The minimum optical phonon frequency of 13 crystals of three elements is calculated one candidate at a time, with PBEsol in the unnamed code, until one reaches 110.5 cm⁻¹ within 5.0 cm⁻¹.

Earlier calculations give the bulk modulus for each candidate, as follows.

<table>
<tr><th>candidate</th><th>bulk modulus (GPa)</th></tr>
<tr><td>Sc3In2N5 (C2/m)</td><td>198</td></tr>
<tr><td>Ta2VN3 (P-6m2)</td><td>353</td></tr>
<tr><td>FeCo2Pb (Heusler)</td><td>162</td></tr>
<tr><td>AlCu2Mo (F-43m)</td><td>162</td></tr>
<tr><td>Cs2ZrI6 (Fm-3m)</td><td>11</td></tr>
<tr><td>Al6SbAs5 (P3m1)</td><td>68</td></tr>
<tr><td>YInF6 (P4/mmm)</td><td>83</td></tr>
<tr><td>Y3NbO7 (Pnma)</td><td>138</td></tr>
<tr><td>Hf2GaC (R-3m)</td><td>147</td></tr>
<tr><td>LaSc2N3 (P-3m1)</td><td>170</td></tr>
<tr><td>Ti3GaC2 (P6_3/mmc)</td><td>173</td></tr>
<tr><td>GaIn6P7 (R3m)</td><td>68</td></tr>
<tr><td>Y3AlO6 (R3)</td><td>153</td></tr>
</table>

Within crystals of three elements, earlier results show bulk modulus and minimum optical phonon frequency mostly rising together, a higher bulk modulus with a higher minimum optical phonon frequency. This guides the search. For YInF6, the first candidate, the minimum optical phonon frequency is 36.0 cm⁻¹. The value falls short of the target, so the next candidate has a higher bulk modulus. Sc3In2N5, at 198 GPa, gives 113.3 cm⁻¹. That is close enough to the target, and this crystal is the one looked for.